The aim here is to find the pressure at which the volume per atom of TiMoN2 (R-3m) equals 9.75 Å³ to within 0.02 Å³. The calculations use r2SCAN as implemented in VASP 6.6.1. Calculations are available only at 0, 3, 6 and 12 GPa.

The first run, at 0 GPa, gives 9.79 Å³. So far the value is too high. It is known that pressure lowers the volume per atom. The next run accordingly used 6 GPa and obtained 9.62 Å³. The target lies between the results at 0 GPa and 6 GPa, so the next run is made at 3 GPa, which lies between them. It gives 9.70 Å³. The neighbouring settings 0 GPa and 3 GPa give results on either side of 9.75 Å³, both outside the tolerance. No setting in the search satisfies it. The best available is 0 GPa, with 9.79 Å³, while a linear estimate puts the target at about 1.3 GPa.

Every run mentioned above appears in the following table, ordered as the runs were carried out.

```
pressure (GPa)  volume per atom (Å³)
0                               9.79
6                               9.62
3                               9.70
```